The question here is at which biaxial strain in the (0001) plane the mean nearest-neighbour distance of AlGa2AsP2 (P3m1) reaches 2.384 Å, within 0.002 Å. Calculations with GFN1-xTB in tblite are used to answer it. Calculations are available only at the following settings: -3.6, -2.4, -1.2 and 0 %.

At 0 %, the first run gives 2.427 Å. With the result too high, we can rely on a simple physical fact: stretching a crystal usually moves its atoms apart. The setting that this suggests next is -1.2 %, and it gives 2.414 Å. Following a straight line through the previous two results leads to about -4.0 %, so the next run is at -3.6 %. It gives 2.385 Å. With that, the target is met within the tolerance, and the search ends.